The question is which of 8 crystals of space group P-43m that contain germanium has a transverse speed of sound of 2.55 km/s, within 0.08 km/s. The transverse speed of sound is calculated for one candidate at a time with SevenNet-l3i5 in SevenNet 0.13.0. For each candidate, mean nearest-neighbour distance is already known from earlier calculations and is listed here:

```
candidate    mean nearest-neighbour distance (Å)
Si4Ge3C                                   2.1271
Mn8Ru4Si3Ge                               2.5069
Si4GeC3                                   1.9987
V4Co4Si3Ge                                2.3604
Pt4Si3Ge5                                 2.5474
Pt4Si5Ge3                                 2.5155
Mn8Ru4SiGe3                               2.5259
V4Co4SiGe3                                2.3810
```

Earlier results for crystals of space group P-43m that contain germanium indicate that those with a larger mean nearest-neighbour distance mostly have a lower transverse speed of sound, and the choice was guided by this.

Starting with Si4Ge3C, a value of 3.13 km/s is found. The value is too high. A candidate with a larger mean nearest-neighbour distance, V4Co4Si3Ge at 2.3604 Å, was calculated next and yields 2.53 km/s. The target is met by V4Co4Si3Ge, which gives 2.53 km/s. In total, two runs were needed.